## Dependence of the volume per atom of Ti2AlN (P6_3/mmc) on biaxial strain in the (0001) plane

The aim is to find the biaxial strain in the (0001) plane at which the volume per atom of Ti2AlN (P6_3/mmc) reaches 13.04 Å³, within 0.01 Å³. This is determined with PBEsol calculations in Quantum ESPRESSO 7.5. Runs are available at -0.5, 0, +0.5 and +1 % and at no intermediate or further settings.

The first calculation is done at -0.5 % and gives 12.78 Å³. The result so far is too low. Since stretching a crystal usually gives it more volume, the next run used +0.5 %, which gave 12.95 Å³. From the last two runs, a linear estimate gives roughly +1.03 %. The next run is therefore at +1 %, the nearest possible setting, and gives 13.04 Å³. This is within the tolerance, so the search ends after three runs.